Tuning the volume per atom of Zr2HfTiO8 (P1) by biaxial strain in the (100) plane

The target is a volume per atom of 10.83 Å³ for Zr2HfTiO8 (P1), with a tolerance of 0.01 Å³. The setting varied is the biaxial strain in the (100) plane. Each run uses LDA in VASP 6.6.1. The set of possible settings was limited to -0.5, 0, +0.5 and +1 %.

At +1 %, the calculation yields 10.98 Å³. The result so far is too high. It is known that stretching a crystal usually gives it more volume. The next run therefore uses 0 %. It gives 10.83 Å³. This is close enough to the target value of 10.83 Å³. The search therefore ends.